## Minimum direct gap of LaAlO3 (R-3c) as a function of biaxial strain in the (11-20) plane, and where it meets the target

Using PBEsol in Quantum ESPRESSO, I looked for the biaxial strain in the (11-20) plane that brings the minimum direct gap of LaAlO3 (R-3c) to 3.45 eV, to within 0.03 eV. These values were computed on structures that had already been relaxed with LDA. I should say that runs are possible at 0, +1, +2 and +3 % and at nothing in between.

The first run, at 0 %, gave 3.93 eV. The first run was at one end of the available settings, and its result came out too high. That leaves only the settings on one side, so the next run used +1 %, which gives 3.58 eV. That step went the right way but not far enough, so the next run was at +2 %, further on. It gave 3.45 eV. This result is close enough to 3.45 eV, so no further runs are needed. The search took three runs in total.